For Y2ScInN4 (C2/m), the biaxial strain in the (100) plane is sought at which the band gap equals 0.899 eV to within 0.005 eV. The runs are done with PW91 in FLEUR. All calculations use crystal structures relaxed previously with PBE. Runs are available only at -1, 0, +1 and +2 %.

Starting at +1 % gives a value of 0.939 eV. With the result too high and only one run so far, a second is made at −1 %: 0.993 eV. By a straight line through the two latest values, the target lies at about +2.5 %. At +2 %, the nearest setting, the result is 0.899 eV. This is within the tolerance. The search ends after three runs.